For K2S (antifluorite), we search for the thickness of a film with (111) faces that brings the band gap to 2.576 eV, allowing a deviation of 0.008 eV. All runs use r2SCAN in GPAW 26.7.0. Only the following settings are available for runs: 4.2, 8.5, 12.7 and 17 Å.

A first calculation at 8.5 Å yields 2.520 eV. The first value lies below the target. To learn which way to move, we add a run at 12.7 Å, giving 2.557 eV. Still short of the target, we go on in the same direction to 17 Å, which yields 2.577 eV. Since this is within the tolerance, the search is finished after three runs.